Among 12 crystals of three elements, one with a band gap of 6.3 eV, within 0.3 eV, is sought. Candidates are calculated one at a time with revPBE+D3(BJ) in SIESTA. Each candidate comes with a known mean atomic mass:

| candidate | mean atomic mass (u) |
|---|---|
| ZnPb3O4 (P4mm) | 93.9 |
| AlInO3 (R3c) | 38.0 |
| K2Na3F5 (R-3m) | 24.2 |
| AlIn3O6 (R3) | 46.7 |
| In3SbP2 (P3m1) | 88.0 |
| SnSeS (P3m1) | 76.6 |
| RbIO3 (R3m) | 52.1 |
| H4NF (P6_3mc) | 6.2 |
| In2SbP (P-4m2) | 95.6 |
| Al2InAs3 (P3m1) | 65.6 |
| Rb2ICl (P4/mmm) | 83.3 |
| Mg3Se2S (I-4m2) | 43.8 |

Within crystals of three elements, mean atomic mass and band gap mostly move in opposite directions in earlier results, with a higher mean atomic mass giving a smaller band gap. This guides which candidate comes next.

Calculated first, In2SbP gives a band gap of 0.0 eV.

That lies below the target. Choosing a lower mean atomic mass leads to H4NF, at 6.2 u, which gives 6.5 eV.

This crystal is the one that was looked for, so the search ends here.